Choice of strain along [1-100] under uniaxial stress for a target transverse strain of Bi2Te2Se (R-3m)

Target: a transverse strain of 0.507 % for Bi2Te2Se (R-3m), within 0.050 %. The strain along [1-100] under uniaxial stress is varied, and each run is calculated with r2SCAN+D3(BJ) in the unnamed code. Runs can be made at -1.5, -0.75, +0.75 and +1.5 % and at no other settings.

At +1.5 %, the first run yields -0.491 %. The current value is too low, and a crystal that is stretched in one direction usually shrinks across it. The search therefore moves to +0.75 %, which yields -0.245 %.

By linear estimate from the last two runs, the target lies at about -1.54 %. The run at -1.5 %, the nearest setting available, gives 0.498 %. This is within tolerance of the target, 0.507 %, and the search ends after three runs.